Search over share of In replaced by Al for a target lattice parameter b in YSc2In2N5 (C2/m)

The objective was a lattice parameter b of 16.1084 Å (tolerance 0.0400 Å) for YSc2In2N5 (C2/m), adjusted through the share of In replaced by Al. Runs were done in SevenNet 0.13.0 with SevenNet-0. The available runs covered 0, 25, 50, 75 and 100 %, and nothing in between or beyond.

The first run, at 100 %, gave 15.8437 Å. Since the first run was already at the limit of the range and gave too low a value, the remaining settings all lay in one direction. 75 % was selected next. Result: 16.0138 Å.

By linear estimate from the two latest runs, the target lay near 61 %. The next run used 50 % and gave 16.1165 Å. This was within the tolerance, and the search ended after three runs.